We seek, among 9 crystals of space group Im-3m, one with a lattice parameter a of 6.5151 Å (tolerance 0.0200 Å). Candidates are calculated one by one with optB88-vdW in VASP.

The mean atomic mass, already known for each candidate, is listed below.

```
candidate  mean atomic mass (u)
Ta3Mo5                      128
Ti3Mo5                       78
Au5W3                       192
Mn3AlPt4                    122
Mn3AlCo4                     53
Mn3AlIr4                    120
V3Mo5                        79
Mn3AlNi4                     53
W3Mo5                       129
```

Earlier results suggest that, for crystals of space group Im-3m, a higher mean atomic mass usually comes with a larger lattice parameter a, so we choose accordingly. The calculation for V3Mo5, taken first, gives 6.1826 Å. Too low, so W3Mo5 is tried next, with its higher mean atomic mass of 129 u. Result: 6.3322 Å. A straight line through the last two results puts the target at a mean atomic mass of about 190 u. Of those left, Au5W3 is nearest (192 u) and gives 6.5087 Å. This is the crystal we were looking for, so the search ends here.